The task is to determine the biaxial strain in the (001) plane that brings the density of KLaAu4O8 (I-4) to 9.13 g/cm³ within 0.02 g/cm³. All runs use PBEsol in Quantum ESPRESSO 7.5. Calculations can be carried out for -1, 0, +1 and +2 % only, and at no other setting.

At −1 %, the first result is 9.38 g/cm³. Value so far: too high. Known behaviour: stretching a crystal usually lowers its density. Next setting: +1 %, result 9.14 g/cm³. This satisfies the tolerance, so no further runs are needed. Total: two runs.